Searching crystals that contain yttrium for a target maximum zone-centre phonon frequency without LO shift

Among 11 crystals that contain yttrium, the aim is to find one with a maximum zone-centre phonon frequency without LO shift of 769.5 cm⁻¹, within 30.0 cm⁻¹, by calculating the maximum zone-centre phonon frequency without LO shift with HISS in the unnamed code for one candidate after another. Earlier calculations provide the volume per atom for every candidate, as collected in the following table.

```
candidate         volume per atom (Å³)
Y3Zn2Ag (P4/mmm)                 23.45
Y3Zn2Au (P4/mmm)                 23.06
Y3ScO (Pm-3m)                    23.60
Y3Zn2Cu (P4/mmm)                 22.56
Y3Zn2Pd (P4/mmm)                 22.58
Y2TaN3O (Immm)                   13.35
Y3AlO (Pm-3m)                    20.93
Y2C3N6 (C2/m)                    12.61
Y3GaO (Pm-3m)                    20.53
YGaO3 (R-3c)                     10.78
Y3InO (Pm-3m)                    21.64
```

For crystals that contain yttrium, earlier results indicate that the maximum zone-centre phonon frequency without LO shift is mostly lower where the volume per atom is larger. The search uses this as a guide. Calculated first, Y3InO gives 389.7 cm⁻¹. With the result below the target, Y3GaO is chosen for its smaller volume per atom of 20.53 Å³. It gives 437.1 cm⁻¹. Taking a straight line through the last two results, a volume per atom of about 12.75 Å³ should meet the target. This makes Y2C3N6, at 12.61 Å³, the next choice, and it gives 2172.4 cm⁻¹. Next, because the value is too high, comes Y2TaN3O, whose volume per atom of 13.35 Å³ is larger. Its result is 798.2 cm⁻¹. Since this is within the tolerance of the target value, this crystal is the one that was looked for, found after four runs.